The question was at which biaxial strain in the (001) plane the density of LaYTaNbO8 (P2) reached 6.78 g/cm³, within 0.01 g/cm³. We answered it with PBEsol calculations in Quantum ESPRESSO. We could run the calculations at -0.75, 0, +0.75 and +1.5 % and at no other settings.

We started at 0 %. The result was 6.81 g/cm³. Stretching a crystal usually lowers its density. The value so far was too high, so this fixed the side to search. We ran +1.5 % and obtained 6.68 g/cm³. One result at 0 % was on one side and one at +1.5 % on the other. We ran at +0.75 %, between them, and got 6.74 g/cm³. The search ended without a match. 0 % and +0.75 % sat next to each other, and the target of 6.78 g/cm³ lay between their results. Both missed the tolerance. 0 % was closer and gave 6.81 g/cm³. Straight-line interpolation placed the target near +0.32 %.

The table shows each run in turn, from the first to the last.

```
strain (%)	density (g/cm³)
0	6.81
1.5	6.68
0.75	6.74
```